At which pressure does the volume per atom of TaC (rock salt) come to 10.637 Å³, within 0.010 Å³? Calculations with LDA in SIESTA 5.4.2 answer this. No values are stored for settings other than 0, 2, 4, 6 and 8 GPa.

Starting at 4 GPa gives a value of 10.615 Å³.

It is known that pressure lowers the volume per atom. With the current value too low, the next setting is 2 GPa, and it gives 10.673 Å³.

No setting meets the tolerance. The target of 10.637 Å³ lies between the results for 2 GPa and 4 GPa, which are neighbouring settings, but neither is close enough. The closer one is 4 GPa, with 10.615 Å³. A straight line between the two results reaches the target at about 3.2 GPa.